# A target volume per atom for W (bcc) and the pressure that yields it

Which pressure gives W (bcc) a volume per atom of 15.67 Å³? A result within 0.02 Å³ counts as a hit. Runs are made with PBE in GPAW 26.7.0. The runs are limited to 0, 3, 6 and 9 GPa.

We begin with 0 GPa. This gives 16.12 Å³. So far the result is too high. Since pressure lowers the volume per atom, we move to 3 GPa. The result is 15.96 Å³. By a straight line through the last two points, the target lies at about 8.4 GPa. We run at 9 GPa, the nearest setting. This gives 15.67 Å³. The value lies within the tolerance. We stop after three runs.